Of 10 crystals that contain titanium, one is sought whose shear modulus is 60 GPa, within 4 GPa. Runs use PET-MAD-S 1.6 in UPET, one candidate after another.

Each candidate has a known mean nearest-neighbour distance from earlier calculations. They are as follows.

\begin{tabular}{lrr}
\hline
candidate & structure & mean nearest-neighbour distance (Å) \\
\hline
TiTa2Si6 & C222 & 2.55 \\
TiTa2N3 & I4/mmm & 2.11 \\
Ti4CN3 & Pmmm & 2.12 \\
TiTa5C6 & Pmmm & 2.21 \\
HfTiCu2Ge2 & Cmmm & 2.56 \\
TiMo3N4 & P-6m2 & 2.14 \\
LaTiSi2 & Pmn2\_1 & 2.64 \\
Ti2Nb2CN3 & I4/mmm & 2.16 \\
ZrTi2Nb2N5 & R3m & 2.18 \\
TiW2CN2 & P-6m2 & 2.16 \\
\hline
\end{tabular}

Earlier results suggest a rule for crystals that contain titanium. Those with a larger mean nearest-neighbour distance mostly show a lower shear modulus, and the next candidate is picked accordingly. The search starts with Ti4CN3, whose shear modulus comes out at 164 GPa. That is too high, so next comes a crystal with a larger mean nearest-neighbour distance: LaTiSi2, at 2.64 Å. It gives 59 GPa. That result meets the target of 60 GPa, and the search stops after two runs.